## Finding the biaxial strain in the (0001) plane that gives Hf5NbN6 (P-3m1) a chosen volume per atom

For Hf5NbN6 (P-3m1), the volume per atom depends on the biaxial strain in the (0001) plane. The search seeks a volume per atom of 11.50 Å³, within 0.01 Å³. The calculations use VASP with r2SCAN. Calculations are available only at -1, -0.5, 0, +0.5 and +1 %.

At 0 %, the first result is 11.37 Å³.

The result so far was too low. Since stretching a crystal usually gives it more volume, the next run used +0.5 %. It gave 11.43 Å³.

A straight line through the last two runs reaches the target at about +1.08 %. The nearest available setting is +1 %. It gives 11.50 Å³.

This is within the tolerance, and the search ended.